To find which of 13 crystals of four elements has a density of 6.736 g/cm³ within 0.400 g/cm³, I calculated the candidates one by one with PBEsol in the unnamed code. The mean atomic mass of each candidate is already known and is listed in the following table.

```
candidate    structure  mean atomic mass (u)
SrAlGeH           P3m1                    47
TaW2CN2          P-6m2                    98
Ti2Co2SiGe       P-6m2                    52
LaCuAuGe2        I-4m2                   109
CrIn2TeO8         Cmmm                    45
Ti3Ta3Al2C4      P-3m1                    66
Hf2TaNbGe4        Pmmm                   115
MnFe2Ni5Pt4       Pmmm                   103
ZrTiCN             R3m                    41
Cr3RuCN3          P3m1                    39
LaSc3InN5         Imm2                    46
LiGa2AgSe4         I-4                    71
Al2In2SbAs5        R3m                    78
```

Earlier results for crystals of four elements show that those with a higher mean atomic mass mostly have a higher density. I used this to guide the choice of the next candidate.

The first candidate is SrAlGeH, whose density comes out as 4.170 g/cm³. Because this is too low, I picked Ti3Ta3Al2C4 next, with a higher mean atomic mass (66 u). The calculation yields 8.579 g/cm³. Linearly, the last two results suggest a mean atomic mass of roughly 58 u. The nearest remaining candidate, Ti2Co2SiGe (52 u), gives 6.610 g/cm³. With this result, the crystal meets the target value 6.736 g/cm³, and no further candidates were needed.